We want to find the pressure at which PdTe2 (CdI2 type) has a density of 8.35 g/cm³, to within 0.05 g/cm³. The calculations are done with PET-MAD-S 1.6 in UPET 0.3.1. For this question, only the settings 0, 2, 4, 6 and 8 GPa are open to us in the runs.

Run 1 is made at 2 GPa. Result: 8.24 g/cm³.

Known from physics: pressure raises the density. With the current value too low, the search moves to 6 GPa and obtains 8.73 g/cm³.

At 2 GPa and 6 GPa we are on opposite sides of the target, so 4 GPa, which lies between them, comes next. It yields 8.51 g/cm³.

Since 2 GPa and 4 GPa are adjacent settings and their results lie on opposite sides of the target of 8.35 g/cm³, the search cannot go further. Neither is close enough. Of the two, 2 GPa comes nearer, giving 8.24 g/cm³. Drawing a straight line between the two results, the target would lie at about 2.8 GPa.